Finding the strain along [001] under uniaxial stress that gives GeO2 (rutile) a set minimum direct gap

We calculate the minimum direct gap of GeO2 (rutile) with PBEsol in VASP at several values of the strain along [001] under uniaxial stress until it equals 1.95 eV within 0.02 eV. The available settings are -3.6, -2.4, -1.2 and 0 %, and no others.

The run at 0 % comes out at 1.56 eV. With the extreme setting the value is too low, which leaves settings on one side only. -2.4 % comes next and gives 1.82 eV.

A straight line through the last two runs reaches the target near -3.6 %. The nearest available setting, -3.6 %, gives 1.96 eV. This matches 1.95 eV within the tolerance. The search ends after three runs.